**A search over the pressure for a desired mean nearest-neighbour distance in Ga2TeSe (P3m1)**

For Ga2TeSe (P3m1), the pressure is to be found at which the mean nearest-neighbour distance equals 2.4483 Å within 0.0030 Å. To this end, a series of calculations is performed in VASP 6.6.1 with r2SCAN+D3(BJ). Runs were possible at 0, 2, 4 and 6 GPa only, and the discussion below is confined to these settings.

Beginning at 0 GPa, the first run returns 2.4953 Å.

At 4 GPa, the calculation gives 2.4547 Å. This setting was selected because the preceding value was too high and because pressure usually brings the atoms closer together.

Although the change went the right way, it fell short of the target, so the setting is advanced to 6 GPa. The result there is 2.4378 Å.

A linear interpolation between the results for 4 GPa and 6 GPa suggests that the target of 2.4483 Å would be reached at approximately 4.8 GPa. These two settings are neighbours, however, and neither yields a result within the tolerance, so the search ends without a match. The closer of them is 4 GPa, with 2.4547 Å.